**Volume per atom among crystals of space group P-3m1**

Among 12 crystals of space group P-3m1, one with a volume per atom of 20.91 Å³, within 0.70 Å³, was sought. Candidates were calculated one after another with r2SCAN+D3(BJ), using VASP.

The mean atomic mass was already known for each candidate and is listed below.

| candidate | mean atomic mass (u) |
|---|---|
| Pt2TeS3 | 102.3 |
| HfPtS4 | 83.6 |
| ZnH2O2 | 19.9 |
| HfTiSe4 | 90.4 |
| Sn2TeSe3 | 100.3 |
| TiN2O6F2 | 19.1 |
| In2Se3 | 93.3 |
| Al7InP8 | 34.5 |
| Pt2SnSe6 | 109.2 |
| GaInSe2 | 85.6 |
| TiAs2O6F2 | 30.2 |
| SiSn3Se4S4 | 69.0 |

The search was guided by a trend seen earlier for crystals of space group P-3m1: where the mean atomic mass was higher, the volume per atom was mostly larger as well. TiN2O6F2 was calculated first. Its volume per atom was 10.74 Å³. To raise the value, HfPtS4 was calculated next, its mean atomic mass being 83.6 u and thus higher. The result was 20.49 Å³. The search ended here, since this was the crystal that had been sought.